To find the strain along [010] under uniaxial stress that brings the energy above the undeformed crystal of InNi2Sb (Pmn2_1) to 0.58 meV/atom (within 0.04 meV/atom), a series of PBE calculations was run in Quantum ESPRESSO. Runs are available only at -1.5, -0.75, +0.75 and +1.5 %.

First, at -0.75 %: -0.18 meV/atom.

That is too low, and one run does not show which way to go. A second run at -1.5 % gives -0.27 meV/atom.

Since the last step moved away from the target, the next run is at +1.5 %, on the opposite side. Result: 0.57 meV/atom.

That is within tolerance of the target, so the search stops here.